The target is a mean nearest-neighbour distance of 2.2095 Å for ZrTiN2 (P4/mmm), with a tolerance of 0.0009 Å. We vary the biaxial strain in the (100) plane and calculate each setting with PBEsol in the unnamed code. We can run the calculation at 0, +0.75, +1.5 and +2.25 %, and at no other setting.

A first run at +2.25 % yields 2.2155 Å. The result so far is too high, and stretching a crystal usually moves its atoms apart. On that basis the search continues with +0.75 %, which returns 2.2090 Å. This meets the target of 2.2095 Å within the tolerance, so no further runs are needed. Interpolation between the runs puts exactly 2.2095 Å at roughly +0.865 %.